Solution: choosing one of the films that contain gallium by its ionisation energy

I want to find, among 10 films that contain gallium, one with an ionisation energy of 5.35 eV within 0.02 eV. Each candidate is calculated separately with PBEsol in GPAW 26.7.0.

Here is the band gap of each candidate as known from earlier calculations.

```
candidate         crystal structure                   film  band gap (eV)
GaInSb2(11-20)                  R3m                  8.9 Å           0.64
AlGaS3(010)                    C2/m                  7.2 Å           1.07
Ga2Cu2Te3S(110)                   –  8 Å, S at the surface           0.98
AlGaInBiSb4(100)                I-4                  6.4 Å           0.66
GaInAsN(11-20)                 P3m1                  3.8 Å           1.95
LiGaSeS(100)                 Pmn2_1                  9.7 Å           1.96
Ga5InAs6(010)                    Cm                  6.1 Å           0.20
Ga4InAs5(100)                   I-4                  9.1 Å           0.84
Al2GaSb3(100)                  Imm2                  8.7 Å           0.63
Ga2Se3(010)                      Cc                 11.7 Å           1.27
```

Earlier results for films that contain gallium show that those with a larger band gap mostly have a higher ionisation energy. I use this to choose the next candidate.

For Al2GaSb3(100), my first candidate, I obtain 4.79 eV. The result is below the target. Next I try Ga2Se3(010), whose band gap is larger (1.27 eV), and obtain 5.40 eV. A straight line through the last two results puts the target at a band gap of about 1.22 eV. Of the crystals left, AlGaS3(010) comes nearest (1.07 eV), and it gives 5.34 eV. This crystal meets the requirement, and the search ends.